Calculations with MACE-MPA-0 in MACE 0.3.16 are used to find, among 8 crystals with the rock-salt structure that contain tellurium, a crystal with a formation energy of −0.3334 eV/atom, within 0.0700 eV/atom. The candidates are treated one at a time. Previous calculations have established the volume per atom of each candidate. The table below presents these values.

| candidate | volume per atom (Å³) |
|---|---|
| AgTe | 25.2 |
| PbTe | 35.4 |
| BaTe | 44.4 |
| SrTe | 37.9 |
| EuTe | 34.7 |
| GeTe | 27.1 |
| AsTe | 25.9 |
| ZrTe | 25.7 |

For crystals with the rock-salt structure that contain tellurium, previous results suggest that the volume per atom and the formation energy tend to move in opposite directions: those with a larger volume per atom mostly have a lower formation energy. This serves as a guide in the present search.

For EuTe, the first crystal considered, the formation energy comes out as −1.7142 eV/atom. To raise the result, a candidate with a smaller volume per atom is selected, namely AgTe (25.2 Å³). It yields −0.0350 eV/atom. Linear estimation from the two latest results indicates a volume per atom of about 26.9 Å³. Of those remaining, GeTe (27.1 Å³) is the nearest, and it gives −0.1038 eV/atom. The search ends here without success. On the basis of the results so far and the rule that directed the search, the wanted crystal would have a volume per atom between 27.1 Å³ and 34.7 Å³. Among the candidates not yet tried, none lies in this interval. The closest value reached was GeTe's, −0.1038 eV/atom.